Tuning the density of WS2 (R3m) by strain along [0001] under uniaxial stress

The aim is to find the strain along [0001] under uniaxial stress that brings the density of WS2 (R3m) to 7.710 g/cm³, within 0.010 g/cm³. Each run is an r2SCAN+D3(BJ) calculation in the unnamed code. For reference, the available settings are -1, 0, +1 and +2 %, and no others.

The search starts at 0 %, with a result of 7.642 g/cm³. It is known that stretching a crystal usually lowers its density. With the current value too low, the next setting to try is −1 %, which yields 7.712 g/cm³. The result meets the target within the tolerance, which ends the search after two runs. An interpolation between the runs places an exact value of 7.710 g/cm³ at roughly −0.97 %.